**Which of the crystals that contain selenium has the wanted minimum direct gap?**

Out of 10 crystals that contain selenium, we wanted the one whose minimum direct gap is 0.9 eV, give or take 0.1 eV. Each candidate was calculated in turn with r2SCAN+D3(BJ), using VASP 6.6.1.

The table below lists the mean nearest-neighbour distance for each candidate, as known from earlier calculations.

```
candidate          mean nearest-neighbour distance (Å)
P8TeSe11 (P1)                                   2.2928
CdSe (wurtzite)                                 2.6451
GaSe (R-3m)                                     2.4406
HfPtSe2S2 (Pm)                                  2.4728
ZnCdSe2 (P3m1)                                  2.4951
TiSn2Se5S (P3m1)                                2.6298
HgSe (P3_221)                                   2.5275
In8Se5S3 (P3m1)                                 2.5983
W4Se5S3 (Pm)                                    2.4581
Hf4PtSe8S2 (P3m1)                               2.6056
```

Among crystals that contain selenium, a larger mean nearest-neighbour distance has mostly gone with a smaller minimum direct gap in earlier results. I used that to guide the choice. Starting with ZnCdSe2, the calculated minimum direct gap is 1.3 eV. The result is above the target. I therefore moved to a crystal with a larger mean nearest-neighbour distance, namely TiSn2Se5S (2.6298 Å), which gives 0.5 eV. Drawing a straight line through the last two points, the target should lie near a mean nearest-neighbour distance of 2.5625 Å. The closest remaining candidate is HgSe at 2.5275 Å, which gives 1.1 eV. From a linear estimate based on the last two results, a mean nearest-neighbour distance of about 2.5616 Å is needed. Among the remaining crystals In8Se5S3, at 2.5983 Å, is nearest to that. It gives 1.0 eV. That is close enough to 0.9 eV, so the search stops with this crystal.